### Picking one of the crystals of space group Imm2 by its mean nearest-neighbour distance

Among 10 crystals of space group Imm2, which one comes to a mean nearest-neighbour distance of 2.3901 Å, within 0.0300 Å? To find out, PBEsol calculations are run in GPAW, one crystal at a time.

We already have the mean atomic mass for all candidates, as listed here.

| candidate | mean atomic mass (u) |
|---|---|
| GaIn4As5 | 90.4 |
| Al5GaIn2As8 | 64.6 |
| TaVN2 | 65.0 |
| ZrHfSi2O8 | 37.8 |
| Mg2GeH2O5 | 20.3 |
| AlIn2N3 | 49.8 |
| Si5Ge3C2 | 38.2 |
| MnZnCdTe3 | 102.6 |
| YScAlN3 | 33.8 |
| Ni8Si3Ge | 52.2 |

Earlier results for crystals of space group Imm2 show that those with a higher mean atomic mass mostly have a larger mean nearest-neighbour distance. This guides the choice of the next candidate.

First calculated: ZrHfSi2O8, giving 1.8130 Å. The result is too low. We move to a crystal with a higher mean atomic mass, GaIn4As5 (90.4 u), which gives 2.5652 Å. The result is too high. We move to a crystal with a lower mean atomic mass, TaVN2 (65.0 u), which gives 2.1254 Å. The runs are finished, with no crystal reaching the target. The search rule and the results collected so far suggest a mean atomic mass between 65.0 u and 90.4 u. Among the candidates not yet tried, none falls between these two values. The best result came from GaIn4As5, at 2.5652 Å.